At what biaxial strain in the (10-10) plane does the in-plane stress of LiMg (WC type) reach 0.251 GPa, to within 0.040 GPa? This is answered with a series of PBEsol calculations in GPAW. Calculations can be carried out only at -1.5, -0.75, +0.75 and +1.5 %, so any answer is restricted to these settings.

The first run, at +1.5 %, gives 0.356 GPa.

At this point the result is too high. It is known that more stretching needs more tensile stress, so the search moves to -0.75 %, obtaining -0.349 GPa.

With the target bracketed by -0.75 % and +1.5 %, the search continues at +0.75 %. The result is 0.257 GPa.

As this falls within the tolerance, the search is complete after three runs.

For reference, interpolating between runs places exactly 0.251 GPa at around +0.735 %.

For reference, the runs are tabulated below in the sequence in which they were made.

```
strain (%)  in-plane stress (GPa)
1.5                         0.356
-0.75                      -0.349
0.75                        0.257
```